For V3Sb2 (R-3m), the share of Sb replaced by Bi is sought at which the density equals 10.4 g/cm³ within 0.1 g/cm³. The search uses LDA as implemented in CP2K 2026.2. The set of permitted settings is limited to 0, 25, 50, 75 and 100 %, and any run must use one of these.

The first run, at 25 %, gives 8.5 g/cm³. The value is too low. With only one point there is no indication of direction, so a second run follows at 0 %, giving 7.7 g/cm³.

A straight line through the last two runs reaches the target at about 84 %. The nearest available setting is 75 %, which gives 9.8 g/cm³. On a linear estimate from the two most recent runs, the target lies near 96 %. A run at 100 %, the nearest available setting, gives 10.4 g/cm³. That lies within tolerance of the target of 10.4 g/cm³, and the search stops after four runs.